Which of 12 crystals that contain sulfur has a band gap of 1.137 eV, within 0.100 eV? To find out, we calculate the band gap with HSE06 in VASP 6.6.1, one candidate at a time. Before these calculations, the structures had been relaxed with PBE.

To guide the search, the mean atomic mass of each candidate is listed below:

| candidate | structure | mean atomic mass (u) |
|---|---|---|
| CrCuS2 | R3m | 44.92 |
| ZnSn2S3 | P3m1 | 66.50 |
| MgZnCd2S4 | Pmmm | 55.34 |
| La2CdS4 | spinel | 74.07 |
| HgPb2S3 | P-3m1 | 118.53 |
| Tl3Se2SN | Cm | 116.74 |
| ZnBeS2 | P-4m2 | 34.63 |
| Zn4S3O | P-43m | 46.71 |
| Li3PSeS3 | Ama2 | 28.37 |
| In2Cu2Te3S | C2 | 96.45 |
| Cu6Hg3As4S12 | R3 | 66.70 |
| Al2CuAgS4 | I-4 | 44.20 |

Earlier results for crystals that contain sulfur offer a useful guide: those with a higher mean atomic mass mostly have a smaller band gap.

The first candidate is In2Cu2Te3S, with a band gap of 0.818 eV. The result is below the target, so we turn to a crystal with a lower mean atomic mass, namely Cu6Hg3As4S12 (66.70 u), which gives 1.181 eV. That matches the target of 1.137 eV, so this crystal is the one the search was after.